The mean nearest-neighbour distance of CsCoCl3 (P6_3/mmc) should come to 2.711 Å, within 0.001 Å. The question is which biaxial strain in the (0001) plane achieves this, and MACE-MPA-0 calculations in MACE 0.3.16 settle it. Runs were possible at a fixed set of values, namely 0, +0.75, +1.5 and +2.25 %.

We start at +1.5 %. The result is 2.708 Å. A known effect guides the next step: stretching a crystal usually moves its atoms apart. The value so far is too low. So the search moves to +2.25 %. That run gives 2.711 Å. That is within the tolerance, so the search ends here.